Strain normal to the plane of GeO2 (P4_2/mnm) as a function of biaxial strain in the (001) plane

The aim is to find the biaxial strain in the (001) plane at which GeO2 (P4_2/mnm) has a strain normal to the plane of 1.073 % to within 0.100 %. Each run is a PBEsol calculation in VASP. Calculations are available only at -1.6, -0.8, +0.8 and +1.6 %.

Starting from +1.6 % gives −0.933 %. The search moves to −0.8 %, because the value is too low and a crystal that is stretched in a plane usually gets thinner across it. The result there is 0.521 %.

A straight line through the two latest results crosses the target at roughly −1.71 %. With −1.6 % as the nearest available setting, the run gives 1.078 %. With the result this close to 1.073 %, within the tolerance, no further runs are needed. The search took three runs.